Among 11 films with (10-10) faces, one is sought whose surface energy equals 0.71 J/m² within 0.08 J/m². The candidates are calculated one after the other with SevenNet-l3i5 in SevenNet. The table below lists the mean nearest-neighbour distance of each candidate, as obtained in earlier calculations.

| candidate | crystal structure | film | mean nearest-neighbour distance (Å) |
|---|---|---|---|
| Mn3Ir(10-10) | P6_3/mmc | 4.5 Å | 2.4930 |
| ScAl2N3(10-10) | P-3m1 | 9.1 Å | 1.9651 |
| CdTe(10-10) | wurtzite | 16.2 Å | 2.8328 |
| KAgBr2(10-10) | P-3m1 | 14.7 Å | 2.9628 |
| TiS(10-10) | NiAs type | 8.5 Å | 2.3998 |
| RhPb(10-10) | P6/mmm | 13.1 Å | 2.7534 |
| CdS(10-10) | wurtzite | 7.2 Å | 2.4855 |
| ZnO(10-10) | wurtzite | 11.4 Å | 1.9485 |
| ScNbC2(10-10) | R-3m | 5.5 Å | 2.0891 |
| Al6SeC3S2(10-10) | P31m | 5.2 Å | 1.9903 |
| TiWN2(10-10) | P-3m1 | 7.4 Å | 2.0858 |

Among films with (10-10) faces, the surface energy has in earlier results mostly fallen as the mean nearest-neighbour distance rises, and the search is guided accordingly. Starting with Al6SeC3S2(10-10), the calculated surface energy is 1.01 J/m². Since the value is too high, a candidate with a larger mean nearest-neighbour distance is chosen, namely ScNbC2(10-10) (2.0891 Å). The calculation gives 3.18 J/m². Against the rule of thumb, the result for ScNbC2(10-10) lies further from the target. Evidently the mean nearest-neighbour distance does not account for everything, and the search goes on. Since the value is too high, a candidate with a larger mean nearest-neighbour distance is chosen, namely KAgBr2(10-10) (2.9628 Å). The calculation gives 0.07 J/m². A straight line through the last two results puts the target at a mean nearest-neighbour distance of about 2.7830 Å. Of the crystals left, RhPb(10-10) comes nearest, with 2.7534 Å. It gives 0.73 J/m². The target is reached with RhPb(10-10), whose result is 0.73 J/m². This required four runs.